Problem: at which biaxial strain in the (10-10) plane does the volume per atom of YCuTe2 (P3m1) reach 27.60 Å³, within 0.08 Å³? Calculations with PBEsol in VASP 6.6.1 answer this. Runs can be carried out at -1.2, 0, +1.2 and +2.4 % and at no other setting.

The search begins at 0 %, where the value is 27.05 Å³. The value so far is too low. Since stretching a crystal usually gives it more volume, the next run uses +2.4 %. It gives 27.81 Å³. A straight line through the last two runs reaches the target at about +1.7 %. The nearest available setting is +1.2 %, which gives 27.43 Å³. No setting meets the tolerance. The target 27.60 Å³ lies between the results for +1.2 % and +2.4 %, which are neighbours, but neither result is close enough. The closest is +1.2 %, with 27.43 Å³. A straight line between the two results reaches the target at about +1.7 %.